The target is a band gap of 4.65 eV, with a tolerance of 0.10 eV. There are 13 crystals that contain magnesium to choose from. We calculate them one at a time, with PBE+D3 in SIESTA. For each candidate, the formation energy has been calculated before. These values are collected below.

\begin{tabular}{lr}
\hline
candidate & formation energy (eV/atom) \\
\hline
MgCd5Se4S2 (P3m1) & -0.7670 \\
MgZnSi2O6 (R3) & -2.6123 \\
Mg2HgS3 (P6\_3mc) & -1.2323 \\
Mg3AsP (Pmm2) & -0.5781 \\
Mg5ZnSe6 (P4/mmm) & -1.2132 \\
MgCdHgTe3 (C222) & -0.4349 \\
Mg2SiO4 (Pbam) & -2.8693 \\
Mg2SiO4 (spinel) & -2.9071 \\
CaMgGe (half-Heusler) & -0.5470 \\
MgZn3Se4 (Cm) & -0.7892 \\
Mg2CdHg3Te6 (C2) & -0.4111 \\
MgHgS2 (P-4m2) & -0.9499 \\
Mg3Cd4Te6Se (Cm) & -0.6007 \\
\hline
\end{tabular}

For crystals that contain magnesium, a higher formation energy mostly goes with a smaller band gap. Earlier results show this. It helps us pick the next candidate.

Our first choice is Mg2HgS3. For it we obtain 1.40 eV. The result is below what we want. We turn to Mg2SiO4 (spinel), which has a lower formation energy of -2.9071 eV/atom. Its calculation gives 4.67 eV. So this crystal matches the target of 4.65 eV. We can stop the search now.